### Looking through crystals of space group P-6 for a set value of density of states near the Fermi level

Which of these 8 crystals of space group P-6 comes to a density of states near the Fermi level of 0.73 states/eV per atom within 0.02 states/eV per atom? Candidates are taken one at a time, with LDA calculations in VASP.

From earlier work, the mean nearest-neighbour distance of each candidate is as follows.

| candidate | mean nearest-neighbour distance (Å) |
|---|---|
| Zr3Co3Si2Ge | 2.493 |
| Hf3Co3Si2Ge | 2.472 |
| Ta2WN3 | 2.058 |
| Ta2RuN3 | 2.038 |
| HfTa2N3 | 2.078 |
| Ti3Co3Si2Ge | 2.378 |
| Nb3Co3Si2Ge | 2.417 |
| Ta3Co3Si2Ge | 2.412 |

Earlier results for crystals of space group P-6 show that those with a larger mean nearest-neighbour distance mostly have a higher density of states near the Fermi level, which guides the choice here.

1. A first run on Hf3Co3Si2Ge returns a density of states near the Fermi level of 0.67 states/eV per atom.
2. Below target, hence a candidate with a larger mean nearest-neighbour distance: Zr3Co3Si2Ge, with 2.493 Å, giving 0.74 states/eV per atom.

That is the one. Two runs in all.